Formation energy across crystals of space group Immm: a search for a target value

Among 9 crystals of space group Immm, we look for a formation energy of -1.73 eV/atom within 0.10 eV/atom, computing each candidate with LDA in VASP.

We start from the mean atomic mass, which is known for all candidates:

| candidate | mean atomic mass (u) |
|---|---|
| Sb4Te3S3 | 96.60 |
| Co2NiSi6 | 38.34 |
| SiGe3O8 | 31.16 |
| Sc6GaInN8 | 35.40 |
| WMo3 | 117.92 |
| CrB4 | 19.05 |
| K2PtSe2 | 86.24 |
| Si3GeO8 | 23.74 |
| Mg4HgO5 | 37.78 |

For crystals of space group Immm, earlier results link a higher mean atomic mass with a higher formation energy in most cases. The next choice relies on this.

1. The first candidate is SiGe3O8, and its formation energy comes out as -2.35 eV/atom.
2. Since the result is too low, we go to a higher mean atomic mass: Co2NiSi6, at 38.34 u, gives -0.60 eV/atom.
3. A straight line through the last two results puts the target at a mean atomic mass of about 33.70 u. Among the remaining candidates Sc6GaInN8 comes nearest (35.40 u), and it gives -1.74 eV/atom.

The target is met by Sc6GaInN8, with -1.74 eV/atom. In total we use three runs.